# Finding the biaxial strain in the (11-20) plane that gives Ta2W3MoN6 (P3m1) the wanted mean nearest-neighbour distance

We need the biaxial strain in the (11-20) plane that brings the mean nearest-neighbour distance of Ta2W3MoN6 (P3m1) to 2.006 Å, within 0.003 Å. Runs are made with PBE in VASP. Results can be obtained only for 0, +1, +2 and +3 %.

Start at 0 %. Result: 1.983 Å. It is known that stretching a crystal usually moves its atoms apart. The value is too low, so +2 % is the next setting. It gives 2.012 Å.

The target lies between the results at 0 % and +2 %. Next is +1 %, between them. It gives 1.996 Å. The search ends without a match. +1 % and +2 % are neighbours, and their results bracket 2.006 Å. Both miss the tolerance. The closest is +2 % at 2.012 Å. Linear interpolation puts the target near +1.6 %.